# Search over pressure for a target density in Ga4GeO8 (C2/m)

To find the pressure at which the density of Ga4GeO8 (C2/m) comes to 5.61 g/cm³ within 0.02 g/cm³, we ran PBE calculations in VASP 6.6.1. Calculations could be set up at 0, 3, 6 and 12 GPa and at no other settings.

A first run was made at 0 GPa and gave 5.39 g/cm³. Because pressure raises the density and the last result was too low, the next setting followed directly: 3 GPa. Its run gave 5.51 g/cm³.

A linear estimate from the last two runs gave about 5.5 GPa. At 6 GPa, the nearest available setting, the result was 5.62 g/cm³. It lay within the tolerance, and the search stopped there.